**Setting biaxial strain in the (0001) plane for a target maximum zone-centre phonon frequency without LO shift in CaSi2 (R-3m)**

Which biaxial strain in the (0001) plane gives CaSi2 (R-3m) a maximum zone-centre phonon frequency without LO shift of 402.2 cm⁻¹? The tolerance is 4.0 cm⁻¹. Runs with PET-OMat-S in UPET 0.3.1 settle this. Only the settings -2.4, -1.2, 0, +1.2 and +2.4 % are available for runs.

Starting at 0 % gives a value of 410.2 cm⁻¹.
The target is lower. With one run only, the way to go is unclear. The next run is at -1.2 %. It gives 427.4 cm⁻¹.
The last step went the wrong way. The next run is on the other side, at +1.2 %. It gives 391.4 cm⁻¹.
Between 0 % and +1.2 % there is no further setting. Their results enclose the target of 402.2 cm⁻¹. Each misses the tolerance. The best available result is 410.2 cm⁻¹, from 0 %. Interpolating linearly gives about +0.5 % for the target.

All runs described above appear in the following table. They are given in the order of execution.

| strain (%) | max. phonon at Γ, no LO shift (cm⁻¹) |
|---|---|
| 0 | 410.2 |
| -1.2 | 427.4 |
| 1.2 | 391.4 |